Pressure as a control on the lattice parameter c of Ba2LaRuO6 (R-3)

The task is to find the pressure at which the lattice parameter c of Ba2LaRuO6 (R-3) reaches 14.681 Å, within 0.010 Å, using r2SCAN calculations in VASP 6.6.1. The available settings were limited to 0, 1.5, 3 and 4.5 GPa.

Starting at 3 GPa, the calculation gives 14.546 Å. It is known that pressure usually shortens the lattice parameters. With the current value too low, this points to 1.5 GPa, and the result there is 14.611 Å. Linear estimation from the last two runs gives about -0.1 GPa. At 0 GPa, the closest setting available, the result is 14.677 Å. Here the target of 14.681 Å is met within the tolerance, after three runs in total.